## A target density among crystals that contain tantalum

To find which of 17 crystals that contain tantalum reaches a density of 8.67 g/cm³ within 0.30 g/cm³, the candidates are calculated one by one with PET-OMat-S in UPET. Already known for all candidates, the mean atomic mass is collected in the table below.

```
candidate   structure  mean atomic mass (u)
ScTaO4         P2_1/c                    48
TaMo2CN2         P3m1                    69
K2TaNbO6       P4/mmm                    45
Ta3VWC5           R3m                    84
TaNbV2O8         C222                    42
TiTaSi2Ge2       F222                    72
TaNbP2             Cm                    84
Ta2NbP3         P-3m1                    91
Ta2CrMoN4        P3m1                    71
HfTa3Si2         Fmm2                   130
TaNb3C2N2          Cm                    64
TaCu          WC type                   122
TaW7N8           Fmm2                    99
TiTaNb2Co8       P3m1                    74
TaNbO5             Pm                    51
TiTaNb2C4        P2/m                    58
TaNbZnO6       P4_2nm                    48
```

Among crystals that contain tantalum, a higher mean atomic mass has mostly gone with a higher density in earlier results, and the choice of candidates follows this. Starting with TaNbO5, the calculation gives 5.88 g/cm³. Since the value is too low, a crystal with a higher mean atomic mass is chosen next. This is TiTaNb2Co8, with 74 u, and it gives 9.77 g/cm³. A straight line through the last two results puts the target at a mean atomic mass of about 67 u. Of the candidates left, TaMo2CN2 comes nearest at 69 u, and it gives 10.83 g/cm³. Contrary to expectation, the value for TaMo2CN2 moves away from the target. Clearly mean atomic mass is not the only factor, and the search continues. With the value too high, TiTaNb2C4 follows, having a lower mean atomic mass of 58 u. It gives 8.66 g/cm³. Here the tolerance is met, and this crystal is the one that was looked for.